**Setting the volume per atom of Sc2PCl3 (P4/mmm) by adjustment of the strain along [110] under uniaxial stress**

For Sc2PCl3 (P4/mmm), the aim is a volume per atom of 22.24 Å³, within 0.04 Å³, and the quantity to be varied is the strain along [110] under uniaxial stress. The calculations were carried out at the PBEsol level in VASP. Calculations are, however, available only at -1.5, 0, +1.5 and +3 %, so the answer must be drawn from these settings alone.

The first run, at 0 %, gives 21.94 Å³. It is known that stretching a crystal usually gives it more volume. As the result obtained so far is too low, the search moves accordingly to +1.5 %, where the value is 22.13 Å³. A linear estimate from the last two points places the target near +2.4 %, so the next run is at +3 %, the closest setting available. It gives 22.31 Å³. Thus no available setting reproduces the target of 22.24 Å³ to within the tolerance. It lies between the values obtained for the adjacent settings +1.5 % and +3 %. The closer is +3 %, with 22.31 Å³, and interpolating in a straight line between the two gives about +2.4 %.